This section follows a search for the biaxial strain in the (111) plane at which the strain normal to the plane of C (diamond) equals -0.142 % within 0.030 %, using PBEsol in Quantum ESPRESSO. It is worth keeping in mind that the runs are limited to a fixed set of settings, namely -2.4, -1.2, +1.2 and +2.4 %.

At +2.4 %, the starting point, the result is -0.250 %. As a crystal that is stretched in a plane usually gets thinner across it, and the present value is too low, the search moves towards -1.2 %. With this setting we obtain 0.135 %.

A linear estimate based on the last two runs places the target at roughly +1.4 %. At +1.2 %, the closest setting we can use, the result is -0.129 %. The result therefore meets the target of -0.142 % within the tolerance, and we end the search.